Our task is to find a crystal. It should have an effective electron mass of 0.306 mₑ, within 0.040 mₑ. The candidates are 12 crystals of three elements, and we calculate them one by one with LDA in the unnamed plane-wave code.

We already know the band gap for every candidate from earlier calculations. Here they are.

```
candidate          band gap (eV)
Al3As2P (P3m1)             1.249
LaScO3 (C2/m)              3.093
ThSiO4 (I4_1/amd)          5.029
ScAlO3 (P6_3/mmc)          4.031
BaSeS (Cc)                 0.877
Ba3HfO5 (I4/mcm)           2.672
InBN2 (P3m1)               0.423
H4NF (P6_3mc)              6.027
LiScO2 (P6_3/mmc)          3.871
PdAsP (Cc)                 0.465
Ba4ICl7 (Pm)               3.891
SiCO4 (P-6m2)              5.394
```

The band gap is a good guide here. For crystals of three elements, earlier results show that a larger band gap mostly means a larger effective electron mass. We choose candidates with this in mind.

Our first choice is ScAlO3. For it we obtain 1.297 mₑ.

The value lies above the target. The next candidate should have a smaller band gap. InBN2 has 0.423 eV, and it gives 0.162 mₑ.

A straight line through the last two results puts the target at a band gap of about 0.881 eV. Of the remaining candidates, BaSeS comes nearest (0.877 eV), and it gives 0.245 mₑ.

By a straight line through the last two points, the target lies near 1.211 eV in band gap. Al3As2P (1.249 eV) is nearest and gives 0.316 mₑ.

So this crystal matches the target of 0.306 mₑ. We can stop the search now.